The question is at which pressure the lattice parameter a of Cd2TeSe (P3m1) reaches 4.33 Å, within 0.01 Å. Calculations with bond-order in LAMMPS 22 Jul 2025 are used to answer it. Calculations are available only at 0, 2, 4 and 8 GPa.

At 0 GPa, the first calculation gives 4.44 Å. Because pressure usually shortens the lattice parameters, the search can respond to a value that is too high in a definite way. It continues with 4 GPa. That run gives 4.32 Å. This lies within the tolerance of the target, and the search ends. Interpolation between the calculated points gives about 3.67 GPa for a value of exactly 4.33 Å.